**Setting the mean nearest-neighbour distance of Cs2AgSbBr6 (Fm-3m) through the choice of biaxial strain in the (001) plane**

Which biaxial strain in the (001) plane gives Cs2AgSbBr6 (Fm-3m) a mean nearest-neighbour distance of 2.9762 Å, within 0.0060 Å? Runs with r2SCAN in GPAW settle it. The available settings are -3, -2, -1 and 0 %, and no others.

At 0 %, the first result is 3.0395 Å. The value so far is too high. Since stretching a crystal usually moves its atoms apart, the next setting is -2 %, which gives 2.9873 Å. The step was in the right direction but fell short. Continuing to -3 % gives 2.9594 Å. Between the neighbouring settings -3 % and -2 % the result passes 2.9762 Å, yet both miss the tolerance. The nearer is -2 % at 2.9873 Å, and interpolating between them gives roughly -2.4 %.